# Locating the pressure at which CuBiTe2 (R-3m) attains a target lattice parameter a

The aim is to find the pressure that brings the lattice parameter a of CuBiTe2 (R-3m) to 4.10 Å with a tolerance of 0.01 Å. Calculations are carried out at the PET-OMAD-S level in UPET. Runs are available exclusively at 0, 1.5, 3 and 6 GPa, and no intermediate settings were examined.

A first run is performed at 6 GPa and gives 4.00 Å. The present value is too low. Because pressure usually shortens the lattice parameters, the appropriate next setting is 3 GPa, and this yields 4.07 Å.

A linear estimate based on the last two runs places the target near 1.7 GPa. The closest setting available is 1.5 GPa, which yields 4.10 Å. The result agrees with 4.10 Å to within the tolerance, so the search ends here, after three runs in total.

A chronological summary of all runs discussed above is provided in the table that follows.

| pressure (GPa) | a (Å) |
|---|---|
| 6 | 4.00 |
| 3 | 4.07 |
| 1.5 | 4.10 |